Searching among crystals that contain molybdenum for a crystal with a prescribed minimum direct gap

The aim of this numerical experiment is to find, among 10 crystals that contain molybdenum, one whose minimum direct gap is 2.592 eV within 0.030 eV. The minimum direct gap is calculated with LDA in Quantum ESPRESSO, one candidate at a time. Before these calculations, the crystal structures had been relaxed with rev-vdW-DF2.

To guide the search, we use the mean atomic mass, which is known for each candidate and is shown below.

```
candidate  structure  mean atomic mass (u)
WMo3Te7Se       P3m1                120.32
Mo2Te3S         P3m1                101.13
Mo4Te7Se          Pm                113.00
WMoTe4         P-3m1                131.70
WMoTe2Se2         Cm                115.49
MoTeSe         P-3m1                100.84
WMo3O8         P-6m2                 49.97
WMo3Te6S2       Imm2                108.45
W3MoSe8         Pmm2                106.60
MoO3            Pnma                 35.99
```

Earlier results for crystals that contain molybdenum show that those with a higher mean atomic mass mostly have a smaller minimum direct gap, and this guides the choice of the next candidate.

The first candidate is W3MoSe8, for which the minimum direct gap comes out as 1.071 eV. Because the last result is too low, we move to MoO3, whose mean atomic mass of 35.99 u is lower. The calculation yields 2.601 eV. The crystal therefore matches the target within the tolerance and is the one the search was looking for.